The question addressed here is which of 11 single layers has an electron affinity of 4.24 eV, within 0.10 eV. The electron affinity is calculated with HSE06@PBE in GPAW for one candidate at a time. Before these calculations were carried out, the crystal structures had been relaxed with a different method, r2SCAN+D3(BJ).

The band gap of each candidate, known from earlier calculations, is listed in the following table.

| candidate | band gap (eV) |
|---|---|
| As2S3 | 3.2 |
| Ga2SeS | 3.1 |
| Bi2S3 | 1.7 |
| Hf2Se3S | 1.5 |
| Sb2S3 | 2.0 |
| ZrS2 | 2.2 |
| IrBr3 | 3.1 |
| Bi2Te3 | 1.4 |
| Ge3Sb2O9 | 5.6 |
| WMoSe4 | 2.0 |
| SbPO4 | 5.9 |

Among single layers, a larger band gap has mostly gone together with a smaller electron affinity in earlier results, which provides a guide for the search.

The first candidate is SbPO4, and its electron affinity is calculated to be 1.70 eV.

This falls short of the target, and the search therefore turns to a crystal with a smaller band gap, namely Sb2S3 (2.0 eV). Its result is 3.84 eV.

The result is too low, so a candidate with a smaller band gap is needed, and Bi2Te3, at 1.4 eV, gives 4.20 eV.

This crystal is therefore the one that was sought, and the search ends here.